Finding a target density among crystals of two elements

I look among 10 crystals of two elements for one with a density of 2.0 g/cm³, within 0.3 g/cm³. Each candidate is calculated separately with HSE06 in VASP 6.6.1. For each candidate I already have the mean atomic mass, shown in the table below.

```
candidate           mean atomic mass (u)
NaO (P4_2/mnm)                     19.49
MgSe (P4_2/mnm)                    51.64
CaSe (CsCl type)                   59.52
Ni3Sn (Cu3Au type)                 73.70
Si7C (Pmm2)                        26.08
SiO2 (C222_1)                      20.03
Al4C3 (R-3m)                       20.57
La2O3 (P-3m1)                      65.16
Nb2O5 (C2/m)                       37.97
CuAu (CsCl type)                  130.26
```

I choose the candidates using a trend from earlier results: among crystals of two elements, the density is mostly higher where the mean atomic mass is higher.

Starting with Ni3Sn, I find 9.8 g/cm³. Since the value is too high, I move to NaO, whose mean atomic mass is lower at 19.49 u. The result is 2.1 g/cm³. That fits 2.0 g/cm³ within the tolerance, and the search ends after two runs.